Aim: find the biaxial strain in the (001) plane at which Zr5HfC3N3 (Cm) has a density of 8.40 g/cm³, within 0.03 g/cm³. The runs use PBEsol in VASP. Runs can only be done at -3.6, -2.4, -1.2 and 0 %. Nothing in between is available.

A first calculation at 0 % comes out at 8.08 g/cm³. Because stretching a crystal usually lowers its density, and the current value is too low, −1.2 % is the setting to try next. It gives 8.21 g/cm³. The last two runs, joined by a straight line, point to roughly −3.0 %. Running at −2.4 %, the nearest available, gives 8.35 g/cm³. That step helped but fell short, and the next run goes on to −3.6 %. Result: 8.48 g/cm³. No setting hits the target. −3.6 % and −2.4 % are neighbours and 8.40 g/cm³ lies between their results, but neither is within the tolerance. Closest is −2.4 % at 8.35 g/cm³. A straight line between the two reaches 8.40 g/cm³ at about −2.9 %.